At which biaxial strain in the (010) plane does the in-plane stress of Ti2TaMoSe8 (Pmm2) come to 2.05 GPa, give or take 0.40 GPa? We answer this with rev-vdW-DF2 runs in VASP 6.6.1. The available settings are limited to -2.4, -1.2, +1.2 and +2.4 %, and the answer must be sought among these.

The first run, at -2.4 %, gives -4.48 GPa.

With the value too low and knowing that more stretching needs more tensile stress, we step over to +1.2 %. That run gives 2.06 GPa.

This falls within the tolerance of the target, and the search ends after two runs.

If we interpolate between the runs, the exact value of 2.05 GPa falls at about +1.19 %.